This search determines the strain along [100] under uniaxial stress that gives TaW (Cmmm) a uniaxial stress of -3.94 GPa within 0.80 GPa. Each run is a PBEsol calculation in CP2K 2026.2. Only the following settings can be computed: -3, -1.5, +1.5 and +3 %.

The initial run is at -3 %. It gives -8.71 GPa. The next run uses -1.5 % and gives -3.95 GPa. It was chosen because the value so far is too low and more stretching needs more tensile stress. This is within the tolerance, and the search ends here.